Which pressure gives Mg2SiO4 (Pnma) the density we want?

I want the density of Mg2SiO4 (Pnma) to come to 3.27 g/cm³, within 0.01 g/cm³, and I search for the pressure that achieves this with PBEsol calculations in GPAW. I can only run the calculations at 0, 1.5, 3, 4.5 and 6 GPa, so the answer must be picked from these settings.

My first run, at 1.5 GPa, gives 3.23 g/cm³. The value so far is too low. Since pressure raises the density, I know which side to search on, and I try 3 GPa next. It gives 3.27 g/cm³. That is within the tolerance, which ends the search.